Finding a target estimated Vickers hardness in crystals of space group P3m1 that contain arsenic

We search 16 crystals of space group P3m1 that contain arsenic for one with an estimated Vickers hardness of 14.9 GPa, within 0.4 GPa. Each candidate is calculated separately with PBEsol in the unnamed plane-wave code.

The table lists the bulk modulus of each candidate from earlier calculations.

```
candidate    bulk modulus (GPa)
AlGa2As2P                 74.70
AlIn2AsP2                 68.18
Al3SbAsP                  67.80
B3Sb2As                  114.22
AlGaIn4As6                59.23
Ga3SbAsP                  65.21
Ga3InSb2As2               55.64
Al3As2P                   76.82
Ga3InAs2N2                87.63
AlIn3As3N                 67.99
In4AsP3                   63.71
B3SbAsP                  132.20
GaInAs2                   60.33
In3SbAsP                  52.76
AlGa2In3As6               60.99
AlGaSbAs                  59.48
```

Earlier results show a trend for crystals of space group P3m1 that contain arsenic. A higher bulk modulus usually comes with a higher estimated Vickers hardness. We choose candidates with this in mind.

We start with AlGaIn4As6, which gives 4.4 GPa.

That falls short. A higher bulk modulus should help, so we take B3Sb2As with 114.22 GPa. It yields 14.7 GPa.

This crystal fits, and the search is done after two runs.